The volume per atom of Si3Ge (P3m1) depends on the biaxial strain in the (0001) plane. We look for the setting that gives 20.257 Å³, within 0.050 Å³. Each run uses PBEsol in Quantum ESPRESSO. We restrict the search to the settings we can compute, which are -3, -2, -1 and 0 %.

Run one uses 0 % and yields 20.590 Å³. Here stretching a crystal usually gives it more volume. Our result is too high, so -1 % is the sensible next step. It yields 20.249 Å³. The search ends here. -1 % gives 20.249 Å³, which meets the target of 20.257 Å³. We interpolate between the runs. Exactly 20.257 Å³ comes at about -0.98 %.